Our task is to find, among 10 crystals of space group R-3m, a crystal whose volume per atom is 33.56 Å³, within 0.50 Å³. We use r2SCAN in VASP 6.6.1 and calculate one candidate after another. The mean atomic mass is already known for every candidate. Here it is:

| candidate | mean atomic mass (u) |
|---|---|
| BaPbF4 | 70.09 |
| Bi2Te3 | 160.15 |
| Al2Cu5Ag | 59.95 |
| CdCN2 | 38.11 |
| ZnPbSe2 | 107.63 |
| Ge2C3 | 36.26 |
| Sr3Nb2O8 | 44.36 |
| CoPdSi4 | 46.28 |
| TaMo | 138.45 |
| Ba2MgB2O6 | 37.87 |

Here is a helpful pattern from earlier results: among crystals of space group R-3m, the mean atomic mass and the volume per atom mostly rise together. So we let the mean atomic mass guide our choice.

The first candidate is CoPdSi4, which gives 14.06 Å³. That is too low, so next we try a crystal with a higher mean atomic mass: Bi2Te3, whose mean atomic mass is 160.15 u. It gives 33.75 Å³. Bi2Te3 meets the target with 33.75 Å³, after two runs.